How the biaxial strain in the (0001) plane controls the mean nearest-neighbour distance of ZrHf2Ti2N5 (R3m)

Here the task is to find which biaxial strain in the (0001) plane gives ZrHf2Ti2N5 (R3m) a mean nearest-neighbour distance of 2.217 Å, within 0.001 Å, and PET-OMat-S calculations in UPET do the work. Now, runs can be done at -1.5, -0.75, 0, +0.75 and +1.5 %, but not at any other setting.

Beginning at 0 %, the result is 2.205 Å. The value so far is too low, and since stretching a crystal usually moves its atoms apart, the next setting to try is +0.75 %, which gives 2.211 Å.

A straight line through the last two runs reaches the target at about +1.50 %. The nearest setting we can use is +1.5 %, and it gives 2.217 Å. That is within the tolerance of the target, so the search stops here.

Below, the runs we just went through are gathered into a single table, kept in the order they were done.

\begin{tabular}{lr}
\hline
strain (\%) & mean nearest-neighbour distance (Å) \\
\hline
0 & 2.205 \\
0.75 & 2.211 \\
1.5 & 2.217 \\
\hline
\end{tabular}